The aim is to find the strain along a shortest lattice vector under uniaxial stress at which Ga4N3Cl3 (single layer) has a band gap of 2.19 eV, to within 0.01 eV. Calculations use LDA in VASP 6.6.1. The setting can take the values -2, -1, 0, +1 and +2 %, and runs at intermediate settings are not possible.

The search begins at 0 %, which gives 2.28 eV. This is too high, and one run does not show which way to go. A second run at +2 % gives 2.19 eV. With this, the target is met and the search is complete.